Search over biaxial strain in the (010) plane for a target mean nearest-neighbour distance of Co2NiPtSi4 (Pm)

Target: mean nearest-neighbour distance of Co2NiPtSi4 (Pm) equal to 2.316 Å, within 0.001 Å. The biaxial strain in the (010) plane needed is found from PET-OMat-S calculations in UPET 0.3.1. Runs are possible only at the following settings: -1, 0, +1 and +2 %.

Run 1, at +1 %: 2.312 Å.

Because stretching a crystal usually moves its atoms apart, and the value obtained so far is too low, the search was moved to +2 %. This run gave 2.316 Å. The value is within the tolerance, and the search was stopped here, after two runs.